This section determines the thickness of a film with (010) faces for which the band gap of MgZnO2 (Pmc2_1) is 2.22 eV within 0.02 eV. All runs use r2SCAN in the unnamed plane-wave code. Runs are available at 5.6, 11.2, 16.8 and 22.4 Å and at no intermediate or further settings.

At 16.8 Å, the first calculation gives 2.17 eV. This is too low. Since one run does not show which direction to go, a second run is made at 5.6 Å. It gives 2.50 eV. With the target between the results at 5.6 Å and 16.8 Å, a run at 11.2 Å is made next and gives 2.21 eV. This is within the tolerance, so the search ends after three runs.